# The pressure at which YTaO4 (P-4m2) attains a specified lattice parameter c

The aim is to find the pressure at which YTaO4 (P-4m2) attains a lattice parameter c of 5.21 Å (tolerance 0.01 Å). Calculations with PBEsol in VASP 6.6.1 are used to answer this. Calculations are available only at the following settings: 0, 2.5, 5, 7.5 and 10 GPa.

At 0 GPa, the initial calculation yields 5.34 Å. At this stage the result is too high. It is known that pressure usually shortens the lattice parameters. The search therefore moves to 2.5 GPa, where the value is 5.30 Å. From the last two runs, a linear estimate puts the target at approximately 8.1 GPa. The nearest setting that can be used is 7.5 GPa, which gives 5.24 Å. A straight line through the last two runs reaches the target at about 10.0 GPa. The nearest available setting, 10 GPa, gives 5.21 Å. With this result inside the tolerance, the search stops.